Our goal is a crystal with a minimum direct gap of 3.178 eV, within 0.100 eV, chosen from 10 films with (110) faces. The calculations use r2SCAN in the unnamed plane-wave code, and we run them for one candidate at a time.

Before we begin, it helps to look at the mean nearest-neighbour distance of each candidate. The values come from earlier calculations and are shown below.

<table>
<tr><th>candidate</th><th>crystal structure</th><th>film</th><th>mean nearest-neighbour distance (Å)</th></tr>
<tr><td>AgGaS2(110)</td><td>I-42d</td><td>18.0 Å</td><td>2.33</td></tr>
<tr><td>CuI(110)</td><td>zinc blende</td><td>6.3 Å</td><td>2.55</td></tr>
<tr><td>ScAlN2(110)</td><td>P4/mmm</td><td>4.3 Å</td><td>2.04</td></tr>
<tr><td>BeSe(110)</td><td>zinc blende</td><td>20.1 Å</td><td>2.21</td></tr>
<tr><td>Mg2V2O7(110)</td><td>C2/m</td><td>10.1 Å</td><td>1.76</td></tr>
<tr><td>V2Cd2O7(110)</td><td>C2/m</td><td>11.1 Å</td><td>1.80</td></tr>
<tr><td>CaZn2CdO4(110)</td><td>–</td><td>9 Å, Ca at the surface</td><td>2.15</td></tr>
<tr><td>ZnS(110)</td><td>zinc blende</td><td>15.4 Å</td><td>2.30</td></tr>
<tr><td>Mg2Ge(110)</td><td>antifluorite</td><td>9.0 Å</td><td>2.71</td></tr>
<tr><td>CdSe(110)</td><td>–</td><td>8 Å, Se at the surface</td><td>2.67</td></tr>
</table>

Let us use what is already known about films with (110) faces. For these crystals, earlier results show that a larger mean nearest-neighbour distance mostly comes with a smaller minimum direct gap, and this helps us decide which candidate to try.

1. The first candidate is CaZn2CdO4(110). Its minimum direct gap comes out as 1.757 eV.
2. Since the value is too low, a crystal with a smaller mean nearest-neighbour distance is chosen next. This is V2Cd2O7(110), with 1.80 Å, and it gives 3.208 eV.

Because this result is within the tolerance, this crystal is the one we were looking for.